A search among crystals of space group P-3m1 for a given volume per atom

The aim of this search is to find which of 11 crystals of space group P-3m1 has a volume per atom of 22.67 Å³, within 0.60 Å³. The volume per atom is calculated for one candidate at a time with PET-MAD-S 1.6 in UPET 0.3.1.

For all candidates the mean atomic mass is available in advance. The values are as follows.

```
candidate,mean atomic mass (u)
SrAl2Si2,39.6
GaIn2AsP2,72.7
YScF6,31.0
Ga3Te2S,82.7
HfNbAlC,77.6
Ti8Al4CN3,34.1
Cd6Te5Se,116.0
MgPb2Se3,112.6
BaMg2As2,67.2
TaNbN2,75.5
Rb2LiRhF6,39.5
```

Within crystals of space group P-3m1, earlier results suggest that the volume per atom is mostly larger where the mean atomic mass is higher. The candidates are chosen with this in mind. The first candidate is YScF6, whose volume per atom comes out as 13.31 Å³. Since the value falls short of the target, the next candidate was chosen with a higher mean atomic mass. This is TaNbN2, at 75.5 u, and the result was 10.65 Å³. Contrary to the guiding tendency, TaNbN2 led away from the target, which suggests that factors other than mean atomic mass play a part. Further candidates are examined below. Because the result is too low, a candidate with a higher mean atomic mass followed, namely MgPb2Se3 with 112.6 u. The calculated value is 26.43 Å³. The result lies above the target. Accordingly, Ga3Te2S was selected, whose mean atomic mass of 82.7 u is lower. Its calculation yielded 22.74 Å³. This crystal is therefore the one sought, and the search is concluded after four runs.